How we set the minimum direct gap of GaAs (zinc blende) by changing the thickness of a film with (110) faces

We wanted to find the thickness of a film with (110) faces at which GaAs (zinc blende) had a minimum direct gap of 0.665 eV, give or take 0.020 eV. For that we ran PBE in GPAW. Only the settings 6.1, 10.2, 14.2 and 18.3 Å are admissible for the calculations.

Our first try was at 6.1 Å, which came out at 0.971 eV. That first run, at the outermost setting, gave a value that was too high. Nothing lay past it, so we went the other way to 10.2 Å, and the result was 0.930 eV. Since the last step had not gone far enough, we went on past it to 18.3 Å. That gave 0.658 eV. This result was close enough to the target of 0.665 eV, and the search ended after three runs.